Sought: the share of In replaced by Al that gives In3P2N (Pm) a bulk modulus of 92.57 GPa ± 1.00 GPa. Method: MACE-MPA-0. Program: MACE 0.3.16. Calculations are available only at 33.3, 66.7, 83.3 and 100 %.

The search begins at 83.3 % with a result of 98.10 GPa. This is too high. The direction of the dependence is not yet known, so a second run is made at 33.3 %. It gives 79.25 GPa.

The straight line through the previous two results meets the target at roughly 69 %, so the next run is at 66.7 %, the closest setting available. It gives 92.21 GPa. This satisfies the tolerance for the target value 92.57 GPa, and the search ends after three runs.